### In search of the right pressure: the lattice parameter c of Si5Ge (I-4m2)

Calculations with PBEsol, performed in VASP 6.6.1, are used to locate the pressure at which Si5Ge (I-4m2) has a lattice parameter c of 16.39 Å, within 0.01 Å. Within this study, a crystal can be computed at 0, 1, 2 and 4 GPa only.

An initial run is made at 2 GPa, and it gives 16.27 Å. It is well established that pressure usually shortens the lattice parameters. As the current result was too low, the setting 1 GPa was the sensible next choice, and it returned 16.33 Å.

A linear estimate from the two most recent results points to roughly 0.0 GPa. The closest setting that can be used is 0 GPa, and it yields 16.39 Å. That is close enough to the target of 16.39 Å, so the search stops after three runs.